This brief records a search among 13 crystals that contain cadmium for a mean nearest-neighbour distance of 2.3282 Å (tolerance 0.0300 Å). Each candidate is calculated in turn with VASP at the PBE+U level.

The mean atomic mass of each candidate is already known and is listed below.

```
candidate          mean atomic mass (u)
BeCdF4 (Cmmm)                        33
MnCdSe2 (Cm)                         81
ZnCdTe2 (P3m1)                      108
CdGeP2 (I-42d)                       62
CaCdF4 (Cmmm)                        38
CdPbS2 (P3m1)                        96
MgCdF4 (Cmmm)                        35
MnCdTe2 (Cm)                        106
CdAl2O4 (spinel)                     33
CdF2 (rutile)                        50
CdS (zinc blende)                    72
MnCdS2 (Cm)                          58
ZnCdO2 (P3m1)                        52
```

Previous calculations on crystals that contain cadmium show that a larger mean nearest-neighbour distance is mostly found together with a higher mean atomic mass. The next candidate is chosen with this in mind.

1. ZnCdO2 is calculated first. Its mean nearest-neighbour distance is 2.0212 Å.
2. The result is too low, so a crystal with a higher mean atomic mass is taken next: MnCdSe2, with a mean atomic mass of 81 u. It gives 2.6178 Å.
3. The last value being too high, MnCdS2 follows, with a lower mean atomic mass of 58 u. It returns 2.4922 Å.

Result: no crystal found. Judging by the results so far and the rule that guided the search, the mean atomic mass of the sought crystal is expected to lie between 52 u and 58 u. No untried candidate lies in this interval. The closest result was 2.4922 Å, for MnCdS2.